For Mg2Si (antifluorite), we search for the strain along [111] under uniaxial stress that gives a volume per atom of 21.315 Å³ within 0.020 Å³. The runs use PET-OMAD-S in UPET 0.3.1. Calculations are available only at 0, +1, +2 and +3 %.

The search begins at 0 %, with a result of 21.062 Å³. Because stretching a crystal usually gives it more volume, a result that is too low points to +2 %. That setting gives 21.325 Å³. The run at +2 % gives 21.325 Å³ and meets the target. Interpolated, the setting for exactly 21.315 Å³ is about +1.92 %.